## A crystal with the target formation energy among crystals that contain niobium

Among 12 crystals that contain niobium, I searched for one with a formation energy of -2.601 eV/atom, to within 0.100 eV/atom, calculating candidates one by one with r2SCAN in the unnamed plane-wave code. I list the mean nearest-neighbour distance of each candidate here, as known from earlier calculations.

| candidate | structure | mean nearest-neighbour distance (Å) |
|---|---|---|
| Nb2Ni | I4/mcm | 2.56 |
| TaNb2Ru3 | P4/mmm | 2.71 |
| TaNbMo4 | Cmmm | 2.75 |
| Nb5CN4 | R-3m | 2.20 |
| TaNb2W | Heusler | 2.82 |
| NbSiC | P4/nmm | 1.96 |
| NbWO4 | I-4m2 | 1.99 |
| TaNbSe8 | P422 | 2.57 |
| BaSrNb2O6 | P4/mmm | 2.20 |
| NaNbO3 | cubic perovskite | 2.14 |
| NbVO5 | Cm | 1.76 |
| Nb2PtSi2 | Immm | 2.48 |

For crystals that contain niobium, earlier results suggest that the formation energy is mostly higher when the mean nearest-neighbour distance is larger. I pick the next candidate with this in mind. The first candidate is NbSiC, and its formation energy comes out as -0.114 eV/atom. The result is too high. Next is NbVO5, whose mean nearest-neighbour distance is smaller at 1.76 Å, and it gives -2.652 eV/atom. This crystal meets the target within the tolerance, and I stopped after two runs.